Locating the biaxial strain in the (001) plane that yields the required strain normal to the plane in Ni2PdPtSi4 (Pm)

The strain normal to the plane of Ni2PdPtSi4 (Pm) is calculated at several values of biaxial strain in the (001) plane with PBE in VASP, until it reaches -1.168 % to within 0.200 %. Results can only be obtained for -2, -1, +1 and +2 %.

At -2 %, the first calculation gives 2.179 %. At this stage the result is too high. It is known that a crystal that is stretched in a plane usually gets thinner across it, so the search moved to -1 %, which gave 1.075 %. A straight line through the last two runs reaches the target at about +1.0 %. The nearest available setting is +1 %, which gives -1.036 %. The result is within the tolerance, and no further runs are needed.

For reference, the runs are summarised here in the sequence in which they were made.

| strain (%) | normal strain (%) |
|---|---|
| -2 | 2.179 |
| -1 | 1.075 |
| 1 | -1.036 |